### Finding the biaxial strain in the (001) plane at which PtIrGe2 (Pmn2_1) reaches a target volume per atom

The exercise asked at which biaxial strain in the (001) plane the volume per atom of PtIrGe2 (Pmn2_1) reached 16.475 Å³, within 0.020 Å³. Calculations with PET-OMat-S in UPET were used to answer it. The available settings were -1.6, -0.8, 0, +0.8 and +1.6 %, and no calculations were made between or beyond them.

Starting at 0 %, we found 16.366 Å³. The result so far was too low. Since stretching a crystal usually gives it more volume, the next run used +1.6 %, which gave 16.603 Å³.

The linear estimate from the last two runs was about +0.74 %. The closest setting available was +0.8 %, and it gave 16.485 Å³. With the result inside the tolerance around the target of 16.475 Å³, the search finished after three runs.